### Searching crystals that contain oxygen for a target maximum atomic spin moment

Can one of 10 crystals that contain oxygen reach a maximum atomic spin moment of 2.60 μB? A match within 0.09 μB counts. We test candidates one after another with PBE, run in Quantum ESPRESSO.

The density of states near the Fermi level of every candidate is already known from earlier calculations. Here they are.

```
candidate          DOS within 0.2 eV of the Fermi level (states/eV per atom)
Sc2MnFeO6 (R3)                                                         0.375
Ca2VFeO6 (P4/mmm)                                                      0.270
La2MgMoO6 (R-3)                                                        0.468
CuSnO3 (C2/m)                                                          0.430
FePb2O3 (Immm)                                                         0.361
Sr2ZnReO6 (Fm-3m)                                                      0.411
SrMnNO2 (P4/mmm)                                                       0.269
Sr2MgReO6 (Fm-3m)                                                      0.368
La2RuBiO6 (R3)                                                         0.502
YTiO3 (P6_3/mmc)                                                       0.506
```

Earlier results give a useful hint, at least for crystals that contain oxygen. The densities of states near the Fermi level and maximum atomic spin moments mostly move in opposite directions. So a candidate with a higher density of states near the Fermi level likely has a smaller maximum atomic spin moment.

For YTiO3, the first candidate, the maximum atomic spin moment is 0.29 μB. That falls short. Next is FePb2O3, whose density of states near the Fermi level is lower at 0.361 states/eV per atom. The calculation yields 2.64 μB. This is the crystal the search was looking for.